Finding the share of B replaced by Al that gives BAs (zinc blende) a chosen bulk modulus

For BAs (zinc blende), the task is to locate the share of B replaced by Al that gives a bulk modulus of 104.9 GPa, with a tolerance of 3.0 GPa. The runs are done with PET-OMat-S in UPET 0.3.1. We cannot choose the setting freely, because runs are possible only at 0, 25, 50, 75 and 100 %.

Our first run is at 75 %. It gives 76.0 GPa.

Too low, then. To learn which way to go, a second run is made at 50 %, and it gives 90.5 GPa.

A linear estimate based on the last two runs places the target at roughly 25 %. At 25 %, the closest setting we can use, the result is 104.0 GPa.

This agrees with the target within the tolerance, which concludes the search.